Searching among crystals with the zinc-blende structure for a crystal with a chosen lattice parameter a

Calculations at the SevenNet-l3i5 level in SevenNet 0.13.0 are used here to find, one by one, which of 12 crystals with the zinc-blende structure has a lattice parameter a of 6.181 Å, within 0.060 Å. Each candidate comes with a known mean atomic mass, listed here.

| candidate | mean atomic mass (u) |
|---|---|
| NaS | 27.5 |
| TiGe | 60.2 |
| BAs | 42.9 |
| TlBi | 206.7 |
| InAs | 94.9 |
| BP | 20.9 |
| GaAs | 72.3 |
| CdSe | 95.7 |
| ZnSe | 72.2 |
| GaP | 50.3 |
| CuSe | 71.3 |
| AlAs | 51.0 |

Earlier results for crystals with the zinc-blende structure show that those with a higher mean atomic mass mostly have a larger lattice parameter a. This guides the choice among the candidates.

The first candidate is BP, with a lattice parameter a of 4.545 Å.

Since the result is too low, InAs is chosen next for its higher mean atomic mass of 94.9 u, and it gives 6.192 Å.

This crystal is the one that was looked for, and the search ends here.